At which pressure does the lattice parameter a of BaMnSb2 (I4/mmm) reach 4.2449 Å, within 0.0100 Å? Calculations with PET-OMat-S in UPET answer this. Runs could be performed at 0, 2, 4 and 8 GPa and at no other settings.

A first calculation at 0 GPa gives 4.5192 Å. The value so far was too high. Since pressure usually shortens the lattice parameters, the next run moved to 2 GPa, which gave 4.4186 Å.

A straight line through the last two runs reaches the target at about 5.5 GPa. The nearest available setting is 4 GPa, which gives 4.3360 Å. By a linear estimate from the last two runs, the target lies at about 6.2 GPa. At 8 GPa, the nearest setting available, the value is 4.2395 Å. The result falls within the tolerance, which concluded the search.